**Finding a crystal with a chosen band gap among crystals that contain rubidium**

Which of 13 crystals that contain rubidium has a band gap of 5.4 eV, to within 0.2 eV? We calculate the band gap for one candidate at a time, using HSEsol in VASP 6.6.1. Before these calculations, the structures were relaxed with PBEsol, a different method.

For each candidate we already know the mean atomic mass, as shown in the following table.

```
candidate                  mean atomic mass (u)
RbKTc2O8 (I-4)                             37.2
Rb2Au2IBr5 (P1)                           109.1
RbAuIBr2 (P-1)                            113.8
CsRbMnHgF6 (P4_2/mmc)                      58.8
RbZnF3 (cubic perovskite)                  41.6
Rb2MgZnH6 (Fm-3m)                          26.7
RbCl (rock salt)                           60.5
RbF (rock salt)                            52.2
RbBr (rock salt)                           82.7
RbLaSe2 (R-3m)                             95.6
RbAuTe2 (P6_3/mmc)                        134.4
RbI (rock salt)                           106.2
RbNbSe3 (Amm2)                             83.1
```

For crystals that contain rubidium, earlier results indicate that mean atomic mass and band gap mostly run against each other. A higher mean atomic mass tends to mean a smaller value of band gap, and we let this steer the search.

The first candidate is RbAuTe2, and its band gap comes out as 0.0 eV. That falls short, so we pick a candidate with a lower mean atomic mass, namely RbCl (60.5 u), which yields 6.2 eV. We are above the target and therefore move to a higher mean atomic mass. For RbBr, at 82.7 u, we find 5.4 eV. The result meets the condition, so this is the crystal sought, found after three runs.